The task is to identify which of 10 crystals that contain silicon has a density of states near the Fermi level of 0.72 states/eV per atom, within 0.02 states/eV per atom. The density of states near the Fermi level is calculated for one candidate at a time with PBEsol in GPAW with local orbitals. The calculations were performed on structures that had been relaxed beforehand with r2SCAN.

The mean atomic mass of each candidate is already known and is listed below.

| candidate | mean atomic mass (u) |
|---|---|
| SiSn (rock salt) | 73.40 |
| ZrSiS4 (R-3m) | 41.26 |
| TiTaSi2 (P-6m2) | 71.25 |
| Si3Bi (Im-3m) | 73.31 |
| Si2GeSnC2 (P3m1) | 45.26 |
| Hf3Si2 (P4/mbm) | 118.33 |
| WMoSi3Ge (Amm2) | 72.78 |
| NaSr2SiCl (P4mm) | 52.35 |
| BaSi2 (CdI2 type) | 64.50 |
| Nb2MoSi6 (C222) | 50.03 |

Previous results for crystals that contain silicon suggest that a higher mean atomic mass is mostly accompanied by a higher density of states near the Fermi level. The next candidate is chosen on this basis.

For WMoSi3Ge, the first candidate, the calculated density of states near the Fermi level is 0.10 states/eV per atom.

With the result too low, a candidate with a higher mean atomic mass is selected, namely Hf3Si2 at 118.33 u. It yields 0.71 states/eV per atom.

After two runs, Hf3Si2 is found to meet the target, with 0.71 states/eV per atom.